# Solving for share of S replaced by Se at a prescribed volume per atom of SrS (rock salt)

Question: at which share of S replaced by Se does the volume per atom of SrS (rock salt) reach 28.662 Å³, within 0.200 Å³? Answered by calculations with PBE in VASP 6.6.1. Only the settings 0, 25, 50, 75 and 100 % are available for calculation.

At 50 %, the first run gives 29.589 Å³. The value is too high. One run does not give the direction, so a second run follows at 75 %: 30.440 Å³. By a straight line through the last two points, the target lies at about 23 %. Next run at 25 %, the nearest possible setting, gives 28.724 Å³. This is close enough to the target, and the search ends here after three runs.

Summary of runs in the sequence carried out:

| share replaced (%) | volume per atom (Å³) |
|---|---|
| 50 | 29.589 |
| 75 | 30.440 |
| 25 | 28.724 |